# Target mean nearest-neighbour distance for Pt (fcc): search over share of Pt replaced by Au

The share of Pt replaced by Au is sought at which Pt (fcc) has a mean nearest-neighbour distance of 2.84 Å, to within 0.01 Å. The mean nearest-neighbour distance is calculated with LDA using SIESTA. Calculations are available only at the following settings: 0, 12.5, 50, 75 and 100 %.

The first run, at 12.5 %, gives 2.76 Å.

Being too low, and with the direction not yet known from one run, the result calls for a second run at 50 %. This gives 2.79 Å.

The result approached the target without reaching it. The next run, at 100 %, continues in that direction and gives 2.88 Å.

A straight line through the last two runs reaches the target at about 78 %. The nearest available setting is 75 %, which gives 2.84 Å.

This meets the target within the tolerance. In total, four runs were needed.

The runs described above are given in the table below in chronological order.

| share replaced (%) | mean nearest-neighbour distance (Å) |
|---|---|
| 12.5 | 2.76 |
| 50 | 2.79 |
| 100 | 2.88 |
| 75 | 2.84 |